**Finding the biaxial strain in the (010) plane at which Si5GeN8 (Pm) reaches a target band gap**

Which biaxial strain in the (010) plane gives Si5GeN8 (Pm) a band gap of 3.983 eV? We accept results within 0.020 eV. The calculations use CP2K 2026.2 with rev-vdW-DF2. The structures used here come from an earlier relaxation with r2SCAN. We can only run the calculation at -3, -2, -1 and 0 %. No other settings are available.

At 0 %, the first run gives 4.064 eV.

We started at an extreme setting. The value there is too high. This leaves settings on one side only. Next comes -1 %, with a result of 3.974 eV.

This is close enough to 3.983 eV. The search ends after two runs.